CdTe (wurtzite): reaching a target band gap by varying the thickness of a film with (10-10) faces

This search concerns CdTe (wurtzite). We want its band gap to come to 1.813 eV, within 0.030 eV, by choosing the thickness of a film with (10-10) faces. Each setting is calculated with HSE06@PBE in GPAW 26.7.0. Before these calculations, all structures were relaxed with PBE. The calculations can be done only at 4, 8.1, 12.1 and 16.2 Å.

At 8.1 Å, the first run gives 2.017 eV.

Too high so far. A single run cannot show the direction. We therefore try 4 Å, which gives 2.374 eV.

The last step went the wrong way. So the next run is at 16.2 Å, on the other side. It gives 1.702 eV.

The results at 8.1 Å and 16.2 Å lie on either side of the target. A run at 12.1 Å, between them, gives 1.829 eV.

The tolerance is met. The search took four runs in total.